## Finding the biaxial strain in the (111) plane that gives Li3ClO (Pm-3m) a target mean nearest-neighbour distance

This search aims to find the biaxial strain in the (111) plane at which Li3ClO (Pm-3m) attains a mean nearest-neighbour distance of 2.1124 Å, to within 0.0010 Å, using r2SCAN calculations in GPAW 26.7.0. Runs were possible at 0, +0.75, +1.5 and +2.25 % and at no other settings, which limits the question to these points.

At 0 %, the initial run gives 2.0988 Å.

The value so far was too low. Because stretching a crystal usually moves its atoms apart, the next run used +1.5 %, which gave 2.1119 Å.

This meets the target of 2.1124 Å within the tolerance, and the search stops.